### Searching crystals of space group Pm for a given volume per atom

This entry searches 11 crystals of space group Pm for a volume per atom of 22.75 Å³ within 0.60 Å³, calculating one candidate at a time by PET-MAD-S 1.6 in UPET 0.3.1. Known beforehand is the mean atomic mass of each candidate. It is listed here.

| candidate | mean atomic mass (u) |
|---|---|
| Al2Ga2AsP2N | 43.04 |
| Al2Ga4Sb2PN3 | 54.11 |
| Hg6TeSe3S2 | 136.01 |
| Si5Ge6Sn | 57.91 |
| Al4SbAs2P | 51.31 |
| Mg3Zn5Te8 | 88.79 |
| Ti2PtMoSi4 | 62.39 |
| BaZnSeO | 74.42 |
| Zn2Cd2TeS3 | 72.42 |
| Si4GePbN8 | 36.02 |
| Cu4BiAs3S4 | 68.01 |

Among crystals of space group Pm, a higher mean atomic mass has mostly gone with a larger volume per atom in earlier results. I let this guide which candidate to try. For Al2Ga4Sb2PN3, the first candidate, the result is 18.61 Å³. That is too low, so I turn to a crystal with a higher mean atomic mass: BaZnSeO, whose mean atomic mass is 74.42 u. It gives 22.38 Å³. This is the crystal I was looking for.